Finding the strain along [1-100] under uniaxial stress at which ZrSe2 (CdI2 type) reaches a target maximum zone-centre phonon frequency without LO shift

This section seeks the strain along [1-100] under uniaxial stress that brings the maximum zone-centre phonon frequency without LO shift of ZrSe2 (CdI2 type) to 252.9 cm⁻¹, within 0.5 cm⁻¹. The calculations are done with PBE+D3(BJ) in VASP. Only the settings -2, -1, 0, +1 and +2 % were available for the runs.

At 0 %, the first run yields 248.5 cm⁻¹. The value is too low. Which way to move is not yet known from one run, so -2 % is tried next and gives 253.2 cm⁻¹. This is within the tolerance, so the search ends here. Interpolating between the runs gives about -1.87 % as the setting for exactly 252.9 cm⁻¹.